We have 13 crystals that contain tantalum and want one with a formation energy of -1.242 eV/atom, allowing 0.100 eV/atom. Calculations with PBEsol in VASP are made for one candidate at a time. Earlier calculations have already provided the volume per atom for all candidates. They are collected in the following table.

| candidate | structure | volume per atom (Å³) |
|---|---|---|
| Ta2CdMo | Heusler | 17.37 |
| ZrTaNb2N4 | P4/mmm | 10.80 |
| Ta3Nb3CN2 | P3m1 | 13.44 |
| Hf3Ta2 | P3m1 | 19.94 |
| TiTaMo4 | Cmmm | 15.67 |
| NaLaTaRuO6 | F-43m | 12.13 |
| HfTaMo4 | Cmmm | 16.38 |
| TaAl2Pt | Pmc2_1 | 15.60 |
| TaNbO4F2 | Pmma | 15.12 |
| Ta2PdO6 | Cmmm | 11.79 |
| Ta2AlRhO8 | Imm2 | 10.70 |
| BaCa2Ta3O9 | P-3m1 | 13.02 |
| La3Y3Ta2O14 | C2 | 14.02 |

We let earlier results for crystals that contain tantalum guide the choice. In those, a larger volume per atom mostly came with a higher formation energy.

First we calculate Hf3Ta2 and find 0.205 eV/atom.

The value lies above the target. Moving to a smaller volume per atom, we calculate HfTaMo4, whose volume per atom is 16.38 Å³, and get -0.148 eV/atom.

Since we are above the target, we choose a crystal with a smaller volume per atom. La3Y3Ta2O14, at 14.02 Å³, gives -3.492 eV/atom.

A straight line through the last two results puts the target at a volume per atom of about 15.61 Å³. Among the crystals left, TaAl2Pt comes nearest, with 15.60 Å³, and it gives -0.463 eV/atom.

Joining the last two results by a straight line, we expect the target at a volume per atom near 15.19 Å³. The closest remaining candidate is TaNbO4F2 (15.12 Å³), which gives -2.859 eV/atom.

After five runs, the search ends without a match. Taken together, the results so far and the rule that guided the search place the wanted crystal at a volume per atom between 15.12 Å³ and 15.60 Å³, yet none of the untried candidates falls in that range. The closest result was that of TaAl2Pt, at -0.463 eV/atom.